At which thickness of a film with (110) faces does the minimum direct gap of CdGeAs2 (I-42d) reach 1.118 eV, within 0.020 eV? Calculations with HSEsol in the unnamed plane-wave code answer this. The structures used here are those relaxed with r2SCAN. The accessible settings are limited to 4.2, 8.4, 12.6 and 16.8 Å.

The first run, at 12.6 Å, gives 1.297 eV.
Since the result is too high and the direction is not yet known, a second run at 4.2 Å follows, giving 1.531 eV.
Since the last step led away from the target, the search turns to 16.8 Å, giving 1.121 eV.
The result is within the tolerance, so the search stops here, after three runs.